### A crystal with a chosen minimum direct gap among crystals of space group C2 that contain oxygen

Candidates from a set of 9 crystals of space group C2 that contain oxygen are calculated one at a time with HSE06@PBE in GPAW, until one shows a minimum direct gap of 5.82 eV within 0.10 eV. All crystal structures are relaxed beforehand with r2SCAN.

The following table gives the mean atomic mass of each candidate, available before the search.

| candidate | mean atomic mass (u) |
|---|---|
| SiGe3O8 | 31.2 |
| Na3LiNb4O12 | 32.0 |
| Na2TaNbO6 | 41.6 |
| Mg2Cd3Sn3O8 | 54.4 |
| Si2GeO6 | 25.0 |
| B3AsO6 | 20.3 |
| ZrSi2GeO8 | 29.0 |
| Si2GePbO8 | 38.7 |
| LuYTa2O8 | 62.8 |

For crystals of space group C2 that contain oxygen, earlier results link a higher mean atomic mass to a smaller minimum direct gap in most cases, which directs the search.

We start with Si2GeO6, whose minimum direct gap comes out at 6.96 eV. Being above the target, this points to a crystal with a higher mean atomic mass, and Na3LiNb4O12, at 32.0 u, yields 5.88 eV. This crystal meets the requirement, and no further candidates need checking.